In this part we want to find the biaxial strain in the (10-10) plane at which the strain normal to the plane of CrRe2 (P-3m1) reaches 2.319 %, within 0.200 %. To answer this we ran calculations with PBE in VASP. Our choice was restricted to the settings we could actually run, which were -2.4, -1.2, +1.2 and +2.4 %.

The run at -1.2 % comes out at 1.155 %. Our current value is too low. From physics we expect that a crystal that is stretched in a plane usually gets thinner across it. Following that, we chose -2.4 %, and it gave 2.365 %. This is close enough to 2.319 %, and we are done after two runs.